At which strain along [100] under uniaxial stress does the volume per atom of Ta3SbO10 (Pm) reach 16.19 Å³, within 0.02 Å³? Calculations with PET-OMAD-S in UPET 0.3.1 answer this. Calculations can be done at -3, -2, -1 and 0 % and at no other setting.

The first run, at 0 %, gives 16.60 Å³.

It is known that stretching a crystal usually gives it more volume. With the current value too high, the search continues at -1 %, which yields 16.49 Å³.

A linear estimate from the last two runs puts the target at about -3.7 %. The nearest available setting, -3 %, gives 16.18 Å³.

This is within the tolerance, and the search ends.